At which biaxial strain in the (001) plane does the density of states near the Fermi level of Ti5SnN6 (C2/m) reach 0.486 states/eV per atom, within 0.004 states/eV per atom? This is answered with r2SCAN calculations in the unnamed plane-wave code. The crystal structures were relaxed beforehand with PBE. The available settings are limited to 0, +1.5, +3 and +4.5 %.

Run 1 at 0 % yields 0.453 states/eV per atom.

The first run used the setting at one end of the range, and its value came out too low. That leaves only the settings on one side, so +1.5 % is tried next. It gives 0.484 states/eV per atom. The target is 0.486 states/eV per atom, and this result is within tolerance. The search ends after two runs.